The search covers 10 crystals of space group R3m that contain sulfur. Its aim is a density of 5.439 g/cm³, within 0.200 g/cm³. Each step is one calculation with r2SCAN in VASP. The table gives the known mean atomic mass for every candidate.

<table>
<tr><th>candidate</th><th>mean atomic mass (u)</th></tr>
<tr><td>Zn4CdS5</td><td>53.42</td></tr>
<tr><td>CuSiAsS</td><td>49.65</td></tr>
<tr><td>CuSiSbS</td><td>61.36</td></tr>
<tr><td>Re3MoTe4S4</td><td>107.77</td></tr>
<tr><td>Zn3CdSeS3</td><td>60.46</td></tr>
<tr><td>CuSiPS</td><td>38.67</td></tr>
<tr><td>ZnAl4As4S</td><td>50.51</td></tr>
<tr><td>Cu2SiGeAs2S2</td><td>55.22</td></tr>
<tr><td>MgZnSeS</td><td>50.18</td></tr>
<tr><td>PtGeTeS</td><td>106.84</td></tr>
</table>

Earlier results for crystals of space group R3m that contain sulfur show a trend. Those with a higher mean atomic mass mostly have a higher density. This guides the choice of candidate. For MgZnSeS, the first candidate, the density is 3.675 g/cm³. A result that is too low calls for a higher mean atomic mass. The candidate CuSiSbS has 61.36 u. It yields 4.658 g/cm³. The result falls short. Next comes PtGeTeS, with a higher mean atomic mass of 106.84 u. The calculation gives 8.809 g/cm³. The search ends without a match. The results so far and the rule that guided the search place the wanted mean atomic mass between 61.36 u and 106.84 u. No untried candidate has a mean atomic mass in that range. The closest result was that of CuSiSbS, at 4.658 g/cm³.